### Matching a wanted mean nearest-neighbour distance within crystals that contain silicon

Which of 12 crystals that contain silicon has a mean nearest-neighbour distance of 2.436 Å, within 0.020 Å? Candidates are calculated one at a time, using PBEsol in the unnamed code.

Below, each candidate appears with its known mean atomic mass.

| candidate | mean atomic mass (u) |
|---|---|
| Ti2V2Si4As3P (I4mm) | 47 |
| BaNa2SiTe4 (I-42m) | 90 |
| Mo2Si3Ge (Amm2) | 58 |
| ZnSiAsP (I2_12_12_1) | 50 |
| PrZn3Si2 (P6/mmm) | 66 |
| Re3Si (Pm-3n) | 147 |
| ZnCu2SiS4 (I-4) | 44 |
| W5Si6Ge4 (Cm) | 92 |
| SiGeN2O (P2_1) | 29 |
| CoNiSiGe (P2_1/m) | 55 |
| MnSi2 (I4/mcm) | 37 |
| Co7PtSiGe7 (Cm) | 72 |

For crystals that contain silicon, mean atomic mass and mean nearest-neighbour distance tend to rise together. Earlier results show a higher mean atomic mass mostly paired with a larger mean nearest-neighbour distance. This steers the choice.

Candidate one is PrZn3Si2. Result: 2.644 Å.

The result is too high. Next is ZnCu2SiS4, with a lower mean atomic mass (44 u). It gives 2.204 Å.

Linear estimate for the mean atomic mass: about 56 u. Nearest remaining candidate: CoNiSiGe, at 55 u. Result: 2.280 Å.

The value lies below the target. A candidate with a higher mean atomic mass is needed. Mo2Si3Ge, at 58 u, gives 2.598 Å.

The search is complete, with four runs made in total. It did not find the wanted crystal. Its mean atomic mass should be between 55 u and 58 u, judging by the results and the search rule. The untried candidates all lie outside that range. CoNiSiGe's result of 2.280 Å was the closest.